## Setting strain along [100] under uniaxial stress to obtain a target band gap for SnSe (Cmcm)

The aim was to find the strain along [100] under uniaxial stress at which the band gap of SnSe (Cmcm) reached 0.427 eV, within 0.007 eV. Calculations with optB88-vdW in VASP 6.6.1 were used to answer this. All structures used here had been relaxed beforehand with rVV10. The set of settings at which runs could be made was restricted to -1.5, -1, -0.5 and 0 %.

At 0 %, the first run gave 0.503 eV. A value that was too high came from the first run, which had used the setting at the end of the range. The search therefore continued with -1 % on the only side left, and this run gave 0.397 eV. A linear estimate from the last two runs put the target at about -0.72 %, so the next run was made at the nearest available setting, -0.5 %. It gave 0.423 eV. This met the tolerance, and no further runs were needed. In total, three runs were made.